This section looks for the biaxial strain in the (100) plane that gives Cd3PbSe4 (Cm) a mean nearest-neighbour distance of 2.6135 Å, allowing a tolerance of 0.0020 Å. The calculations were carried out with LDA in VASP. The calculations were limited to the settings -2.4, -1.2, 0, +1.2 and +2.4 %. Any answer therefore refers to one of these values rather than to a point in between.

A first run was made at 0 %, and the result is 2.6333 Å.

It is known that stretching a crystal usually moves its atoms apart. As the result up to this point was too high, this pointed towards -1.2 %, which gave 2.6238 Å.

The last two runs, joined by a straight line, point to about -2.5 %. At -2.4 %, the closest setting to that, the value is 2.6135 Å.

This lies close enough to the target of 2.6135 Å, and the search was therefore stopped after three runs.